**A target density of states near the Fermi level among crystals of space group Pm-3n**

This part of the data set looks for a crystal among 8 crystals of space group Pm-3n whose density of states near the Fermi level is 0.8 states/eV per atom, to within 0.1 states/eV per atom. Candidates are calculated one after the other with LAK in VASP 6.6.1. Earlier calculations give the volume per atom of each candidate, and these values are listed in the following table.

```
candidate,volume per atom (Å³)
Mo3Sn,17.2
Ta3Si,17.2
Ti3Sb,18.2
Mo3Si,15.1
Re3Sn,16.4
Mo3Ge,15.6
Zr3Sn,23.5
Nb3Ga,18.2
```

Among crystals of space group Pm-3n, earlier results indicate that a larger volume per atom mostly goes with a higher density of states near the Fermi level, so the search was steered by the volume per atom of each candidate.

For Nb3Ga, the first crystal tried, the result is 1.4 states/eV per atom. Since the value lies above the target, the search moves to a smaller volume per atom and takes Mo3Si (15.1 Å³), which yields 0.5 states/eV per atom. The last two results, joined by a straight line, point to a volume per atom of about 16.1 Å³. Since Re3Sn comes nearest among those left, with 16.4 Å³, it is calculated next and gives 1.0 states/eV per atom. Drawing a straight line through the two most recent results places the target near a volume per atom of 15.9 Å³. The nearest remaining candidate is Mo3Ge (15.6 Å³), which yields 0.5 states/eV per atom. The search therefore closed without finding a suitable crystal. Both the rule that guided it and the values obtained so far suggest a volume per atom between 15.6 Å³ and 16.4 Å³, yet none of the candidates still untried lies within those bounds. The value for Re3Sn, 1.0 states/eV per atom, was the closest one reached.